# Which strain along [111] under uniaxial stress gives BAs (zinc blende) the minimum direct gap I wanted

I wanted to find the strain along [111] under uniaxial stress at which BAs (zinc blende) has a minimum direct gap of 3.2 eV, give or take 0.1 eV, and used PBEsol in Quantum ESPRESSO 7.5 to get there. For this I'm restricted to runs at 0, +1.5, +3 and +4.5 %.

I started at +4.5 % and got 2.4 eV. A run at one limit of the range gave a value that is too low. The search can only move inward from there. Next comes +3 %, with a result of 2.7 eV. A linear estimate from the last two runs gives roughly +0.5 %, so the next run was at 0 %, the closest I can do, with 3.3 eV. That meets the target within the tolerance, after three runs.